A chosen mean nearest-neighbour distance sought among crystals that contain nickel

It was to be found which of 13 crystals that contain nickel reaches a mean nearest-neighbour distance of 2.317 Å, within 0.010 Å. For this, the candidates were calculated one at a time with MS2, using VASP. The following table lists the mean atomic mass of each candidate, as already known:

```
candidate       structure  mean atomic mass (u)
Al2Ni           CdI2 type                    38
V6FeNi               Pm-3                    53
Ni3Pt          Cu3Au type                    93
CoNi3Si8             C2/m                    38
TaAl3Ni2           P4/mmm                    63
Ni2RuGe           Heusler                    73
Co3Ni2Si10           Immm                    38
NiSi                 Pmmn                    43
CoNiSi       half-Heusler                    49
CoNi3Si8             Cmmm                    38
AlNiCuAg            F-43m                    64
Ta4CoNi3Si4            Pm                    89
NiCu2Sn           Heusler                    76
```

The candidates were chosen with the help of earlier results for crystals that contain nickel, in which a higher mean atomic mass mostly goes together with a larger mean nearest-neighbour distance.

The search was started with CoNi3Si8 (Cmmm), which gave 2.301 Å. Too low a result was obtained, and the next candidate, NiSi, was picked for its higher mean atomic mass of 43 u. Its result is 2.323 Å. This lies within the tolerance, and the search was stopped after two runs, with this crystal as the result.